The question is at which share of Si replaced by Ge the lattice parameter c of Pd2Si (P-62m) reaches 3.566 Å, within 0.001 Å. I answer it with SevenNet-l3i5 calculations in SevenNet. The available runs cover 0, 5.56, 11.11 and 16.67 %, with nothing in between.

I start at 0 % and get 3.569 Å. The first run was made at an extreme of the available settings, and the value obtained was too high. Only the settings on one side therefore remain, and 5.56 % is taken next. It gives 3.566 Å. This lies within the tolerance, so I stop the search.